# Mean nearest-neighbour distance of crystals that contain platinum: selection of a candidate

The mean nearest-neighbour distance of 13 crystals that contain platinum is calculated one candidate after another with PBEsol in the unnamed plane-wave code, until one is within 0.030 Å of 2.712 Å. For all candidates the mean atomic mass is known in advance. The values are:

| candidate | structure | mean atomic mass (u) |
|---|---|---|
| Ni4PdPt2 | R3m | 104.5 |
| Ni3PtSi4Ge4 | I4/mmm | 64.5 |
| TiAlCoPt | P4mm | 82.2 |
| Co10NiPt5 | Pm | 101.5 |
| CuPt | I4_1/amd | 129.3 |
| FeNi6Pt | Pmm2 | 75.4 |
| Ni2PdPtSi4 | Pm | 66.4 |
| AgPt | R-3m | 151.5 |
| TiPt | P2_1/m | 121.5 |
| Al2Co3Pt3 | Fmmm | 102.0 |
| Cs2PtI6 | Fm-3m | 135.8 |
| Cs2PtI4 | P4/mmm | 138.4 |
| Ni7PtSiGe7 | Cm | 71.4 |

Among crystals that contain platinum, a higher mean atomic mass has mostly gone together with a larger mean nearest-neighbour distance in earlier results, and the choice was made accordingly.

CuPt is calculated first. Its mean nearest-neighbour distance is 2.656 Å.

The value is below the target, and Cs2PtI4, with a higher mean atomic mass of 138.4 u, is tried next. It gives 2.969 Å.

A straight line through the last two results puts the target at a mean atomic mass of about 130.9 u. Of the crystals left, Cs2PtI6 comes nearest, at 135.8 u, and gives 2.968 Å.

Based on the results and the rule used to guide the search, the crystal sought should have a mean atomic mass between 129.3 u and 135.8 u. None of the remaining candidates falls within these limits, so the search was stopped. The nearest value came from CuPt (2.656 Å).